## Locating a specified Debye temperature among crystals that contain tellurium

Target: a Debye temperature of 186.44 K, within 2.00 K, among 12 crystals that contain tellurium. Each candidate is calculated with SevenNet-l3i5 in SevenNet, one after the other. Each candidate's mean atomic mass is available in advance and appears in the table below.

<table>
<tr><th>candidate</th><th>structure</th><th>mean atomic mass (u)</th></tr>
<tr><td>TiTeO4</td><td>Cmmm</td><td>39.9</td></tr>
<tr><td>SnPb3Te3S</td><td>P4/mmm</td><td>144.4</td></tr>
<tr><td>GeSnTeSe</td><td>R3m</td><td>99.5</td></tr>
<tr><td>Zn4Te3Se</td><td>P3m1</td><td>90.4</td></tr>
<tr><td>Cd3HgTe2S2</td><td>Cm</td><td>107.1</td></tr>
<tr><td>Zn4CdTe4Se</td><td>R3m</td><td>96.3</td></tr>
<tr><td>ZnCd5Te3Se3</td><td>Cm</td><td>103.9</td></tr>
<tr><td>Zn4TeSe3</td><td>P3m1</td><td>78.3</td></tr>
<tr><td>Mg4Hg2TeSe5</td><td>P3m1</td><td>85.1</td></tr>
<tr><td>Sn3PbTe4</td><td>Pm-3m</td><td>134.2</td></tr>
<tr><td>MgZnTeSe</td><td>Pmm2</td><td>74.1</td></tr>
<tr><td>Cd4TeSeS2</td><td>Cm</td><td>90.0</td></tr>
</table>

The choice of candidate follows a trend from earlier results for crystals that contain tellurium: where the mean atomic mass is higher, the Debye temperature is mostly lower.

The first run, for Zn4TeSe3, yields a Debye temperature of 215.72 K. The result is too high, so the next candidate has a higher mean atomic mass: Mg4Hg2TeSe5, with 85.1 u. It gives 186.52 K. That is within the tolerance, which ends the search with this crystal.